We look for the strain along [0001] under uniaxial stress at which the uniaxial stress of ZrTaC2 (R-3m) equals -10.0 GPa, allowing a tolerance of 1.0 GPa. The answer comes from calculations with MACE-MPA-0 in MACE. The runs were limited to -2, -1, +1 and +2 %, and any answer has to be chosen from among these settings.

The first run, at +2 %, gives 9.8 GPa. The value so far is too high. Since more stretching needs more tensile stress, the next setting to try is -1 %, which gives -5.0 GPa. From the last two runs, a linear estimate places the target at roughly -2.0 %. The next run is at -2 %, the closest available setting, and yields -9.9 GPa. That result is close enough to the target of -10.0 GPa, and no further runs are needed.

All runs discussed so far are collected in the following table, in the order they were made.

```
strain (%),uniaxial stress (GPa)
2,9.8
-1,-5.0
-2,-9.9
```